**Finding the biaxial strain in the (001) plane that gives GaSb (zinc blende) the wanted mean nearest-neighbour distance**

Task: find the biaxial strain in the (001) plane at which the mean nearest-neighbour distance of GaSb (zinc blende) reaches 2.709 Å, within 0.001 Å. Each trial is a SevenNet-0 calculation in SevenNet 0.13.0. For this exercise, the available settings are limited to 0, +1, +2 and +3 %.

The first run, at +1 %, gives 2.700 Å. So far the result is too low, and it is known that stretching a crystal usually moves its atoms apart. The search therefore continues with +3 % and obtains 2.717 Å.

Drawing a straight line through the last two results gives an estimate of about +2.1 %. We run at +2 %, the nearest available setting, and get 2.709 Å. Since this is within the tolerance, no further runs are needed. In total the search took three runs.